The aim is to find the biaxial strain in the (001) plane at which Ga3InO6 (Cm) has a density of 5.9 g/cm³, to within 0.1 g/cm³. Calculations use PBE in VASP. Runs are possible only at 0, +1.5, +3 and +4.5 %.

A first calculation at +1.5 % yields 5.7 g/cm³. The value so far is too low. Since stretching a crystal usually lowers its density, the next setting is 0 %. It gives 5.9 g/cm³. This value is within the tolerance of the target. The search took two runs in total.